### Dependence of the density of GeBi2Te2S2 (I-4m2) on pressure

This section determines the pressure at which the density of GeBi2Te2S2 (I-4m2) reaches 6.89 g/cm³, within 0.05 g/cm³, using PBE calculations in CP2K 2026.2. Runs can be carried out at 0, 2, 4 and 8 GPa, and at no other setting.

The opening run is made at 0 GPa and gives 6.65 g/cm³. Physical reasoning fixes the next step. The present value is too low, and pressure raises the density, so the search continues with 4 GPa, giving 7.17 g/cm³.

Following a straight line through the two latest results leads to about 1.8 GPa. The nearest setting, 2 GPa, produces 6.92 g/cm³. With the result inside the tolerance, the search is complete after three runs.